# A search among crystals that contain titanium for a chosen formation energy

Calculations with PBEsol in VASP 6.6.1 were made, one candidate at a time, to find which of 11 crystals that contain titanium reached a formation energy of -0.634 eV/atom, within 0.100 eV/atom.

The table below lists the volume per atom of the candidates, as obtained in earlier calculations.

```
candidate             volume per atom (Å³)
ZrTi3Si8 (C222)                      14.45
LaTiTaNbO8 (P2)                      12.41
La2TiGeO7 (Cmc2_1)                   12.24
ZrHfTi6Si8 (Cmmm)                    14.92
TiSi4GeN8 (F-43m)                     8.99
Hf3Ti3Al2Ni (Amm2)                   17.44
Zr3Ti4N7 (C2/m)                      10.46
TiAl8Pt3 (C222)                      16.48
Ti2VWO8 (Cmm2)                       10.48
HfTi2MoO8 (Pmmm)                     11.12
Ti2CoCu2Pt2Ru (Pmmm)                 13.13
```

In selecting candidates, I relied on the trend found earlier for crystals that contain titanium: those with a larger volume per atom mostly showed a higher formation energy.

The first candidate was TiAl8Pt3, whose formation energy came out as -0.501 eV/atom. Since the result was too high, the next candidate was chosen with a smaller volume per atom. This was ZrTi3Si8 (14.45 Å³), which gave -0.643 eV/atom. With this result the crystal being looked for had been found, after two runs.